Selecting crystals of three elements by their volume per atom

We sought the crystal among 10 crystals of three elements whose volume per atom is 19.651 Å³, within 0.900 Å³. The volume per atom was calculated for one candidate at a time with PBE in CP2K 2026.2.

The candidates and their known mean atomic mass are listed below.

```json
[
  {"candidate": "AgBiSe2", "structure": "R-3m", "mean atomic mass (u)": 119},
  {"candidate": "GaCuSe2", "structure": "P4/mmm", "mean atomic mass (u)": 73},
  {"candidate": "SnSiO4", "structure": "I-4", "mean atomic mass (u)": 35},
  {"candidate": "CsSb2Se6", "structure": "Fd-3m", "mean atomic mass (u)": 94},
  {"candidate": "Cs2TaCl6", "structure": "Fm-3m", "mean atomic mass (u)": 73},
  {"candidate": "Ag2AuSn", "structure": "Pm", "mean atomic mass (u)": 133},
  {"candidate": "Al4NiCu", "structure": "Cmmm", "mean atomic mass (u)": 38},
  {"candidate": "Al2CuRh", "structure": "P4mm", "mean atomic mass (u)": 55},
  {"candidate": "Li3AuO", "structure": "Pm-3m", "mean atomic mass (u)": 47},
  {"candidate": "MgAl2C2", "structure": "P-3m1", "mean atomic mass (u)": 20}
]
```

For crystals of three elements, earlier results indicate that the volume per atom is mostly larger where the mean atomic mass is higher. The choice of candidates follows this trend. The first calculation, for MgAl2C2, gave 11.640 Å³. Since the value was below the target, we chose a crystal with a higher mean atomic mass. The choice was Al2CuRh, at 55 u, which gave 14.095 Å³. The value was too low. The next candidate, GaCuSe2, has a higher mean atomic mass of 73 u, and it gave 18.981 Å³. It is therefore the crystal that was looked for. The search required three runs.